# Searching among crystals that contain barium for a given band gap

Which of 8 crystals that contain barium has a band gap of 7.464 eV, within 0.200 eV? The band gap is calculated for one candidate at a time with PBEsol in GPAW 26.7.0 with local orbitals. The calculations start from structures that had already been relaxed with r2SCAN.

For each candidate, the mean atomic mass is already known:

```
candidate  structure  mean atomic mass (u)
Ba2YNbO6       Fm-3m                  55.2
Ba3GeSe4      P4/mmm                 100.1
BaTiO3          I4/m                  46.6
BaTiF6          R-3m                  37.4
BaGeF6          R-3m                  40.5
BaMoS4        I4_1/a                  60.3
BaSiF6          R-3m                  34.9
BaSi2      CdI2 type                  64.5
```

For crystals that contain barium, earlier results suggest that the band gap is mostly smaller where the mean atomic mass is higher. The choice of candidates follows this trend.

1. Starting with Ba3GeSe4, the band gap comes out at 1.151 eV.
2. Too low, so Ba2YNbO6 is tried next, with a lower mean atomic mass of 55.2 u. Its result is 2.802 eV.
3. Since the value is too low, the search turns to a lower mean atomic mass, choosing BaSiF6 (34.9 u). It gives 7.511 eV.

With this result the target is met, and the search among the crystals is complete.